Which of 11 crystals that contain vanadium has a volume per atom of 8.59 Å³, within 0.60 Å³? I calculated the volume per atom with PBE in GPAW 26.7.0, one candidate at a time. For all candidates, the mean atomic mass was known beforehand. It is listed here.

```
candidate   structure  mean atomic mass (u)
TaVGe2           R-3m                 94.29
TiVO3             R3c                 29.36
TiVSi4           Amm2                 35.19
ZrVC2            R-3m                 41.55
VPt3       Cu3Au type                159.05
Ta3VSi4          Pmm2                 88.27
VCr2N3            R32                 32.83
Zr2NbVSi4        Pmmm                 54.83
Li2VTe2         P-4m2                 64.00
VMnAlC           P3m1                 36.22
VTe2        CdI2 type                102.05
```

Among crystals that contain vanadium, earlier results show that those with a higher mean atomic mass mostly have a larger volume per atom. I used this to guide the choice. A first run for Ta3VSi4 gives 15.45 Å³. The result lies above the target, so the next candidate was ZrVC2, with a lower mean atomic mass of 41.55 u. Its result is 10.94 Å³. Too high, so I looked for a lower mean atomic mass and took VCr2N3 (32.83 u). The result is 8.28 Å³. This crystal is the one I was looking for.